# Finding the share of V replaced by Hf that gives VSiGe (F222) a target lattice parameter c

Here we search for the share of V replaced by Hf that brings the lattice parameter c of VSiGe (F222) to 8.513 Å within 0.020 Å, using PBEsol in GPAW 26.7.0. Keep in mind that runs are possible only at 0, 25, 50, 75 and 100 %.

We begin with 25 %, which gives 8.587 Å. Too high. With only one point we do not yet know which way to move, so we run at 75 % and get 8.855 Å.

Fitting a straight line through the last two results gives about 11 %. The next run is at 0 %, as close as we can get, and it gives 8.507 Å. With this, we are within the tolerance of the target, and no further runs are needed.